Calculations with PBEsol in VASP 6.6.1 are used to find the pressure at which Co2CuBiO4 (C2/m) has a density of 9.09 g/cm³, to within 0.04 g/cm³. At settings other than 0, 5, 10, 15 and 20 GPa, no runs could be done.

We start at 10 GPa, which gives 8.87 g/cm³.

Up to this point the value was too low. It is known that pressure raises the density, so the search moved to 15 GPa and obtained 9.07 g/cm³. This meets the target within the tolerance, which ended the search.